At what biaxial strain in the (100) plane does the volume per atom of HfO2 (P4_2/nmc) reach 10.899 Å³, to within 0.030 Å³? Calculations with PBEsol in CP2K 2026.2 answer the question. The calculations can only be run at a fixed set of settings, however: -2.4, -1.2, 0, +1.2 and +2.4 %.

The opening run is made at 0 % and returns 10.768 Å³. Because stretching a crystal usually gives it more volume, a value that is too low points towards +1.2 %. Running that setting yields 10.917 Å³. Close enough to the target of 10.899 Å³, that result ends the search. Exactly 10.899 Å³ would come at roughly +1.06 %, to judge by interpolating between the runs.